We wanted to find the biaxial strain in the (001) plane at which the volume per atom of MgScGe2 (Amm2) came to 19.238 Å³, within 0.040 Å³, and answered this with PET-OMAD-S calculations in UPET 0.3.1. The available settings were -1.6, -0.8, 0, +0.8 and +1.6 %, and no calculations were made between or beyond them.

We began at 0 % and obtained 18.789 Å³.

At this stage the value was too low. It is known that stretching a crystal usually gives it more volume. The search therefore continued with +1.6 %, and the result was 19.229 Å³. This was within the tolerance of the target, and the search ended after two runs.